**Finding a target Fermi velocity among crystals that contain nitrogen**

The aim was to find which of 13 crystals that contain nitrogen had a Fermi velocity of 4.8 ×10⁵ m/s, within 0.2 ×10⁵ m/s. The Fermi velocity was calculated for one candidate at a time with PBE+D3(BJ) in CP2K. The volume per atom of each candidate was known from earlier calculations and is listed below.

| candidate | structure | volume per atom (Å³) |
|---|---|---|
| ZnSnN2 | P-6m2 | 15.18 |
| Cu2HN | R3m | 9.61 |
| InN | WC type | 13.42 |
| ZnGeN2 | P-6m2 | 13.17 |
| Hg2NF | R3m | 19.79 |
| GaInAsN | Pmm2 | 19.07 |
| Ag2HN | R3m | 13.15 |
| MgSiN2 | P-6m2 | 13.07 |
| Al2AsN | P4/mmm | 13.53 |
| AgS2N | Imm2 | 17.53 |
| AgSe2N | Imm2 | 19.54 |
| AlGaSbN | Pmm2 | 18.44 |
| GaInSbN | Pmm2 | 21.30 |

Earlier results for crystals that contain nitrogen showed that those with a larger volume per atom mostly had a higher Fermi velocity. This guided the choice of candidates.

The first calculation, for ZnGeN2, gave a Fermi velocity of 3.3 ×10⁵ m/s. Since the value was too low, ZnSnN2 was calculated next, as its volume per atom of 15.18 Å³ was larger. The result was 2.8 ×10⁵ m/s. For ZnSnN2, the value moved the wrong way despite the rule of thumb, which showed that the volume per atom was not the only factor. The search was continued. Being too low, this pointed to a crystal with a larger volume per atom. The choice was AlGaSbN, with 18.44 Å³, and it gave 7.7 ×10⁵ m/s. A linear estimate from the last two results placed the target near a volume per atom of 16.51 Å³. The closest remaining candidate was AgS2N, at 17.53 Å³, which gave 4.8 ×10⁵ m/s. The search ended here, since this crystal was the one being looked for.